Search among 11 crystals that contain zinc for a formation energy of -2.39 eV/atom, tolerance 0.05 eV/atom. Method: SevenNet-l3i5 in SevenNet, one candidate per run. The table lists the volume per atom for each candidate, from earlier calculations.

| candidate | volume per atom (Å³) |
|---|---|
| ZnGa2In2CuO8 (Pm) | 12.10 |
| Zn3CdSe4 (Amm2) | 26.46 |
| Sc2ZnSi (P4/mmm) | 17.82 |
| Zn2TeS (R3m) | 24.96 |
| Y6ZnAg (P-6m2) | 27.35 |
| CaZn3O4 (P3m1) | 13.67 |
| MgZnSiO4 (I2_12_12_1) | 11.74 |
| ZnPbTeSe (P3m1) | 33.19 |
| Zn6Se5S (R3) | 23.13 |
| ZnCdO2 (Pmc2_1) | 14.60 |
| MgZn7O8 (Pm) | 12.39 |

The choice follows a trend seen in earlier results. For crystals that contain zinc, those with a larger volume per atom mostly have a higher formation energy. Start: MgZn7O8, with a formation energy of -1.59 eV/atom. The result is above target. We move to a smaller volume per atom and pick MgZnSiO4 (11.74 Å³). Result: -2.40 eV/atom. That matches the target of -2.39 eV/atom. This is the crystal sought.